**Which of the crystals of space group P2_1/c meets a target band gap**

Calculations with PBE in VASP search 13 crystals of space group P2_1/c for a band gap of 0.50 eV, within 0.10 eV, one candidate at a time. The crystal structures rest on a relaxation with PBEsol, carried out before the present calculations.

For every candidate, the mean atomic mass is available beforehand and appears in the table below.

```
candidate,mean atomic mass (u)
ZrHfO4,55.6
TaMoO4,56.8
ZrSe2,83.1
TiO2,26.6
HfSiO4,45.1
Sr2ZnWO6,52.0
CoCuTe4,105.5
SrMgO4,29.3
CaMgO4,21.4
ZrS2,51.8
HfTiPb2O6,73.7
ZrO2,41.1
ZrHfSi2,81.5
```

For crystals of space group P2_1/c, earlier results link a higher mean atomic mass to a smaller band gap in most cases, and the search relies on this link. First in line is SrMgO4, with a calculated band gap of 2.77 eV. That is too high, so the next candidate has a higher mean atomic mass: TaMoO4, at 56.8 u. It gives 0.00 eV. A straight line through the last two results puts the target at a mean atomic mass of about 51.8 u. Of the candidates left, ZrS2 comes nearest with 51.8 u, and it gives 0.57 eV. This meets the target of 0.50 eV, so this crystal is the one sought.